## Matching a chosen formation energy within crystals that contain ruthenium

This search goes through 9 crystals that contain ruthenium one at a time, calculating the formation energy with BEEF-vdW in VASP 6.6.1, until one reaches -0.7326 eV/atom within 0.0500 eV/atom.

For each candidate, the volume per atom from previous calculations is listed below.

```
candidate          volume per atom (Å³)
TaCuRu2 (Heusler)                 14.63
Nb2Ru (I4/mmm)                    16.78
RuGeO4 (Cmmm)                     10.46
Ti2CoRuSb2 (R3m)                  18.38
PtRu2W (Amm2)                     14.94
TaInRu2 (Heusler)                 16.31
Ta2Ru (I4/mmm)                    16.81
Al4CuRu (C2/m)                    14.26
RuSiO4 (Cmmm)                      9.42
```

Earlier results for crystals that contain ruthenium show that those with a larger volume per atom mostly have a higher formation energy, which guides the choice here.

We begin with RuSiO4. Its formation energy is calculated as -1.7214 eV/atom.

That is too low, so a crystal with a larger volume per atom is next: TaCuRu2, whose volume per atom is 14.63 Å³. It gives -0.1046 eV/atom.

Since that is too high, RuGeO4 is run next for its smaller volume per atom (10.46 Å³). It gives -1.2330 eV/atom.

Below target, hence a candidate with a larger volume per atom: Al4CuRu, with 14.26 Å³, giving -0.3658 eV/atom.

Left the search there after four runs. On present results and the search rule, the wanted volume per atom lies between 10.46 Å³ and 14.26 Å³, but no candidate left untried comes within those bounds. The nearest miss was Al4CuRu at -0.3658 eV/atom.